The question was at which strain along [100] under uniaxial stress the isotopically pure lattice thermal conductivity at 300 K of FeAs2 (Pnnm) reached 38.0 W/(m K), within 0.5 W/(m K). It was answered with PBEsol calculations in VASP. Runs were available for -3, -1.5, 0, +1.5 and +3 %, and only for these.

Starting at -3 %, the calculation returned 41.1 W/(m K).

The value from the first run was too high. That run had used an extreme setting, so all remaining settings lay on one side of it, and 0 % came next, giving 38.0 W/(m K). The result lay within the tolerance of the target, so no further runs were made.